Aim: among 13 crystals of space group C222, find one with a Debye temperature of 398 K (tolerance 10 K). Each candidate is calculated in turn with PET-OMat-S, using UPET 0.3.1. From previous calculations, the mean nearest-neighbour distance of each candidate is as follows.

```
candidate     mean nearest-neighbour distance (Å)
TiVW2N2                                      2.05
NiCuSn8                                      2.75
TaNb3Si8                                     2.57
CoAuSn8                                      2.73
ZnBeCd3Te4Se                                 2.61
NiAgSn8                                      2.75
NiAuSn8                                      2.76
Ga8AuSb                                      2.68
AgAuSn8                                      2.92
ZrTaW2Si8                                    2.55
Lu2Fe3NiB4C2                                 1.85
TaW2Ge6                                      2.65
ZnCdHgSe3                                    2.60
```

Past results for crystals of space group C222: where the mean nearest-neighbour distance is larger, the Debye temperature is mostly lower. Choosing candidates on that basis. For NiAgSn8, taken first, the calculated Debye temperature is 148 K. Since the last result is too low, tried TiVW2N2 (a smaller mean nearest-neighbour distance, 2.05 Å) and got 391 K. This is the crystal sought (target 398 K). Search stopped after two runs.